**Finding the biaxial strain in the (001) plane that gives Al8Cu3Ir (C222) a chosen density**

We seek the biaxial strain in the (001) plane at which Al8Cu3Ir (C222) has a density of 5.56 g/cm³, within 0.01 g/cm³. The calculations use r2SCAN in VASP. Only the following settings can be computed: 0, +1, +2 and +3 %.

First run: at +3 %, the value is 5.46 g/cm³.

The value so far is too low. We know that stretching a crystal usually lowers its density. The next setting is therefore +1 %. It gives 5.56 g/cm³.

The target of 5.56 g/cm³ is met within the tolerance. The search stops here.